We want to find, among 12 crystals of space group Cmmm that contain nitrogen, one whose density of states near the Fermi level is 0.39 states/eV per atom to within 0.02 states/eV per atom. Each candidate is calculated in turn with PBE in VASP. The crystal structures had been relaxed beforehand with PBEsol. The following table gives the known mean atomic mass for every candidate.

<table>
<tr><th>candidate</th><th>mean atomic mass (u)</th></tr>
<tr><td>ZrHf2WN4</td><td>86.01</td></tr>
<tr><td>ZrHf2NbN4</td><td>74.64</td></tr>
<tr><td>Fe2Ni2N</td><td>48.62</td></tr>
<tr><td>Ti3NbN4</td><td>36.57</td></tr>
<tr><td>NbMo3N4</td><td>54.60</td></tr>
<tr><td>Nb4CN3</td><td>53.21</td></tr>
<tr><td>Cr4CN3</td><td>32.75</td></tr>
<tr><td>Hf3NbN4</td><td>85.55</td></tr>
<tr><td>Mn2Co2N</td><td>48.35</td></tr>
<tr><td>ZrHfNb2N4</td><td>63.94</td></tr>
<tr><td>Zr4CN3</td><td>52.37</td></tr>
<tr><td>HfTiN</td><td>80.12</td></tr>
</table>

The choice is guided by a trend seen in earlier results for crystals of space group Cmmm that contain nitrogen: a higher mean atomic mass mostly comes with a lower density of states near the Fermi level. A first calculation for ZrHf2WN4 yields a density of states near the Fermi level of 0.33 states/eV per atom. Being below the target, this points to a lower mean atomic mass, so we try HfTiN at 80.12 u. It yields 0.46 states/eV per atom. Joining the two most recent results by a straight line, the target should lie at a mean atomic mass of roughly 83.29 u. We therefore try Hf3NbN4 (85.55 u) and obtain 0.36 states/eV per atom. Here the search comes to an end without success. According to the guiding rule and the values computed so far, the wanted crystal should have a mean atomic mass from 80.12 u to 85.55 u, but no untried candidate lies in that range. The nearest result was that of Hf3NbN4, 0.36 states/eV per atom.